The task was to find a crystal with an ionisation energy of 5.898 eV, within 0.100 eV, among 12 films that contain indium. Calculations used PBE in GPAW, one crystal after another. Earlier work had computed the band gap for all candidates. The values follow.

```
candidate,crystal structure,film,band gap (eV)
InSb3Te4Se2(010),Cm,4.2 Å,1.4
In2AsP(11-20),P3m1,6.4 Å,1.2
InAuTeSe(11-20),R3m,4.5 Å,1.8
Y2ScInN4(010),Cm,6.8 Å,0.7
SrIn2P2(11-20),P6_3/mmc,8.3 Å,0.4
InAlSb2(11-20),R3m,6.8 Å,0.2
In2SeS2(100),C2,4.9 Å,0.8
In2S3(0001),R-3c,11.9 Å,0.9
AlInO3(11-20),R3c,7.8 Å,1.7
InAgS2(110),I-42d,6.3 Å,1.5
YInP2(11-20),R-3m,8.0 Å,0.4
Al2InAs3(11-20),P3m1,8.3 Å,1.2
```

The choice followed earlier results for films that contain indium. In these, the ionisation energy was mostly higher where the band gap was larger.

The search began with SrIn2P2(11-20), which gave 3.639 eV. The result was below the target. We chose InAgS2(110), whose band gap was larger at 1.5 eV. It gave 5.867 eV. With 5.867 eV, InAgS2(110) was close enough to 5.898 eV. The search used two runs.